This memo describes a search for the share of Zn replaced by Cd at which MgZn5O6 (P31m) has a volume per atom of 14.97 Å³, with a tolerance of 0.20 Å³. The calculations use PBEsol in VASP 6.6.1. Calculations are available only at the following settings: 0, 20, 60, 80 and 100 %.

The first run, at 0 %, gives 11.86 Å³.

The first run, at the extreme setting, fell short of the target. The search is thus confined to one side, and the next run, at 20 %, gives 12.50 Å³.

From a straight line through the previous two points, the target should be reached at roughly 97 %. The next run, at 100 %, gives 15.46 Å³.

A linear estimate from the last two runs places the target near 87 %. The run is therefore made at 80 %, the closest available setting, and gives 14.62 Å³.

The target of 14.97 Å³ lies between the results for the neighbouring settings 80 % and 100 %, but neither result is within the tolerance. The closest is 80 %, with 14.62 Å³. A straight line between the two results reaches the target at about 88 %.

For reference, the complete set of runs is tabulated below in the sequence in which they were carried out.

```
share replaced (%)  volume per atom (Å³)
0                                  11.86
20                                 12.50
100                                15.46
80                                 14.62
```